### Worked example: searching crystals that contain iron for a given density

Using the unnamed code and PBE, the density of 10 crystals that contain iron is calculated candidate by candidate until one reaches 7.14 g/cm³ within 0.30 g/cm³.

The table gives the known mean atomic mass of the candidates.

```
candidate    structure  mean atomic mass (u)
FeTe2             Pnnm                   104
Fe2CoPd         P4/mmm                    69
Mn2FeCo3Ni6       Pmm2                    58
AlGaFe2         P4/mmm                    52
FeNiW6            Pm-3                   152
NaFeO2            C2/m                    28
FeCoSi4         P4/mmm                    38
FeNi4Ir2Ge      P4/mmm                    93
Fe3CoAuPd         Amm2                    88
FeCo2           I4/mmm                    58
```

Here we rely on earlier results for crystals that contain iron, in which a higher mean atomic mass mostly goes together with a higher density.

We begin with NaFeO2 and obtain 4.24 g/cm³. To bring the value up, the next candidate has a higher mean atomic mass: Mn2FeCo3Ni6 (58 u). It returns 8.56 g/cm³. The last two results, joined by a straight line, point to a mean atomic mass of about 48 u. Nearest among those left is AlGaFe2 (52 u), which yields 7.21 g/cm³. Since this crystal meets the target, the search is complete after three runs.